# La2Au2SnAs (P-6m2): finding the biaxial strain in the (0001) plane that gives the wanted mean nearest-neighbour distance

At which biaxial strain in the (0001) plane does the mean nearest-neighbour distance of La2Au2SnAs (P-6m2) reach 2.860 Å, within 0.003 Å? I answered this with CHGNet 0.3.0 calculations in the chgnet package. I have -3, -2, -1 and 0 % to choose from when setting up runs, and nothing in between.

I began with −3 % and got 2.840 Å. The result so far is too low. Since stretching a crystal usually moves its atoms apart, I moved to −1 %, which gives 2.879 Å. Drawing a straight line through the last two results puts the target near −2.0 %. So next is −2 %, giving 2.860 Å. This lies within the tolerance, which ends the search after three runs.